## Finding a crystal with the wanted minimum direct gap among crystals of space group I-4m2 that contain selenium

This page follows a search among 13 crystals of space group I-4m2 that contain selenium for a minimum direct gap of 2.2 eV, within 0.1 eV. Each candidate gets its own HSE06 calculation in VASP. We take the structures from an earlier relaxation with PBEsol.

The known mean atomic mass of every candidate appears in the following table.

```
candidate   mean atomic mass (u)
Mg5SeS4                       33
ZnHg2SeS2                    102
Cd2PbSe3                     111
Zn2HgTe2Se                   111
Be4CdSe5                      54
Mg2HgTe2Se                    97
MgCd2SeS2                     65
Hg7Se2S5                     123
Zn5SeS4                       53
Zn3Be2Se4S                    56
Hg5SeS4                      121
ZnCd2Se3                      88
MgCd2Se3                      81
```

We choose candidates using a trend from earlier results for crystals of space group I-4m2 that contain selenium: where the mean atomic mass is higher, the minimum direct gap is mostly smaller. We start with Mg5SeS4, which gives 4.1 eV. The result is too high. Next comes MgCd2Se3, whose mean atomic mass is higher at 81 u, and it yields 2.2 eV. This crystal meets the target of 2.2 eV, so the search ends after two runs.